**LaAl2BiO6 (R32): biaxial strain in the (0001) plane required for a target band gap**

Calculations with PBE in VASP serve to find the biaxial strain in the (0001) plane at which the band gap of LaAl2BiO6 (R32) equals 2.760 eV within 0.008 eV. No settings other than -1.5, -0.75, 0, +0.75 and +1.5 % were accessible to the calculations.

The initial run at −0.75 % yields 2.727 eV. This is too low, and a single run does not show which way to go, so a second run is made at +0.75 %. It gives 2.646 eV.

Drawn through the last two runs, a straight line meets the target at about −1.36 %. The next run is at −1.5 %, the nearest setting, and gives 2.760 eV. This lies within the tolerance, and the search ends after three runs.